### Finding the biaxial strain in the (100) plane at which Sr2TiRuO6 (I4/m) reaches a wanted volume per atom

For Sr2TiRuO6 (I4/m), we ask which biaxial strain in the (100) plane gives a volume per atom of 12.16 Å³, with a tolerance of 0.02 Å³, and answer it with MACE-MPA-0 runs in MACE 0.3.16. Runs can be performed at -3.6, -2.4, -1.2 and 0 %, but not at any intermediate setting.

A first run at 0 % gives 12.47 Å³.

So far the value is too high. We know that stretching a crystal usually gives it more volume, so the search continues with −2.4 % and obtains 12.15 Å³. This is within the tolerance, so the search ends here after two runs.